The task is to determine the pressure that brings the band gap of LiZnP (half-Heusler) to 1.763 eV ± 0.010 eV, by calculations with HSE06 in Quantum ESPRESSO. Prior to the calculations, each structure was relaxed using r2SCAN. Runs can be performed at 0, 3, 6, 9 and 12 GPa and at no other settings.

A first calculation at 0 GPa yields 1.940 eV. A value too high at the extreme setting leaves settings on one side only. Of these, 6 GPa comes next. Its result is 1.822 eV.

A straight line through the last two runs reaches the target at about 9.0 GPa. The nearest available setting is 9 GPa, which gives 1.769 eV. The target is reached at 9 GPa, which gives 1.769 eV.